Here we search 8 crystals that contain cadmium for a band gap of 1.35 eV, to within 0.07 eV. Each candidate is calculated in turn with PBE+SOC, using SIESTA. The geometries come from an earlier relaxation with PBE. The table below gives the known mean atomic mass of each candidate.

\begin{tabular}{lrr}
\hline
candidate & structure & mean atomic mass (u) \\
\hline
Cd2Bi & P6\_3/mmc & 144.6 \\
Ba3Cd2As4 & C2/m & 104.1 \\
Be2Cd3S5 & R3m & 51.6 \\
InCdAgSb2 & Cmc2\_1 & 115.7 \\
Cd4SeS3 & R3m & 78.1 \\
MgCd & P3m1 & 68.4 \\
Zn2Cd3S5 & R3m & 62.8 \\
Mg2Cd3S5 & R3m & 54.6 \\
\hline
\end{tabular}

Earlier results for crystals that contain cadmium show that those with a higher mean atomic mass mostly have a smaller band gap, which helps guide the choice.

The first candidate is InCdAgSb2, with a band gap of 0.00 eV.

That is too low, so a crystal with a lower mean atomic mass is next: Zn2Cd3S5, whose mean atomic mass is 62.8 u. It gives 1.34 eV.

This crystal meets the target, so the search is done.